We want the share of Na replaced by K at which Na6MnCl8 (Fm-3m) has a Debye temperature of 222.54 K, within 0.70 K. To find it, runs are made with PET-OMat-S in UPET. The choice of settings is limited to 0, 33.3, 83.3 and 100 %, and no further values can be calculated.

The search starts at 100 %. The result there is 220.80 K. With the first run already at an end of the range and its value too low, there was just one direction left to go. Moving that way to 83.3 % gave 222.56 K.

The result falls within the tolerance, so no further runs are needed. In all, two runs were made. An interpolation between the runs puts the point of exactly 222.54 K at roughly 83.5 %.